For K3Sb (P6_3/mmc), we look for the pressure that gives a mean nearest-neighbour distance of 3.381 Å within 0.020 Å, using r2SCAN calculations in VASP. The setup permits runs at 0, 1.5, 3 and 4.5 GPa. No intermediate or further settings enter the calculation.

Starting at 0 GPa, we find 3.546 Å. The current value is too high. Since pressure usually brings the atoms closer together, the search moves to 1.5 GPa, which gives 3.426 Å.

The value moves toward the target but falls short, so we go further, to 3 GPa, and obtain 3.333 Å. The target of 3.381 Å lies between the results for the neighbouring settings 1.5 GPa and 3 GPa, but neither result falls within the tolerance. The closest is 1.5 GPa with 3.426 Å. A straight line between the two results reaches the target at about 2.2 GPa.